## Selecting from films with (11-20) faces by electron affinity

Which of 13 films with (11-20) faces has an electron affinity of 1.414 eV, within 0.060 eV? To answer this, we calculate the electron affinity with r2SCAN in VASP, one candidate at a time. The crystal structures were relaxed beforehand with PBEsol, a different method from the one used for these values. Earlier calculations already give the band gap of each candidate, as listed in the table below.

| candidate | crystal structure | film | band gap (eV) |
|---|---|---|---|
| Al2PN(11-20) | P3m1 | 3.5 Å | 2.98 |
| AlH3(11-20) | R-3c | 4.4 Å | 3.62 |
| Si3Ge(11-20) | P3m1 | 7.7 Å, H-capped | 1.93 |
| SrZn2SbAs(11-20) | P3m1 | 6.5 Å | 0.90 |
| CdZnS2(11-20) | – | 8 Å, S at the surface | 2.67 |
| AlBAs2(11-20) | R3m | 7.4 Å | 0.93 |
| GeTe(11-20) | R3m | 8.3 Å | 0.68 |
| TiTl2F6(11-20) | P-3m1 | 8.8 Å | 3.91 |
| AlGa3As2P2(11-20) | R3m | 7.9 Å | 1.39 |
| MgBeO2(11-20) | P3m1 | 13.5 Å | 4.03 |
| RbTiPBr2(11-20) | P-6m2 | 6.3 Å | 1.55 |
| HgCdTe2(11-20) | P3m1 | 9.2 Å | 1.52 |
| ZnGeAs2(11-20) | R3m | 8.0 Å | 0.38 |

In earlier results for films with (11-20) faces, the band gap and the electron affinity have mostly moved in opposite directions, so that a larger band gap usually means a smaller electron affinity. We follow this pattern when choosing the next candidate. For the first candidate, RbTiPBr2(11-20), the electron affinity is 3.189 eV. Too high. MgBeO2(11-20), with a larger band gap of 4.03 eV, comes next. It yields 1.387 eV. Since the result lies within the tolerance of the target, this is the crystal we were searching for.